Search over biaxial strain in the (100) plane for a target minimum direct gap in Bi2SeO2 (I4/mmm)

Calculations with HISS in the unnamed code serve to locate the biaxial strain in the (100) plane at which Bi2SeO2 (I4/mmm) reaches a minimum direct gap of 2.139 eV, within 0.020 eV. Runs are possible at 0, +1, +2 and +3 % only, so the answer has to be one of these settings.

The search begins at 0 %, with a result of 2.575 eV. Starting at the edge of the range produced a result that was too high. The search therefore continues on the one remaining side with +2 %, for which the calculation gives 2.292 eV. From a linear estimate through the last two runs, the target lies near +3.1 %, so the next run is at +3 %, the closest setting available. It gives 2.127 eV. With this value inside the tolerance, the search stops after three runs.

All runs described above are listed below in the order in which they were made.

| strain (%) | minimum direct gap (eV) |
|---|---|
| 0 | 2.575 |
| 2 | 2.292 |
| 3 | 2.127 |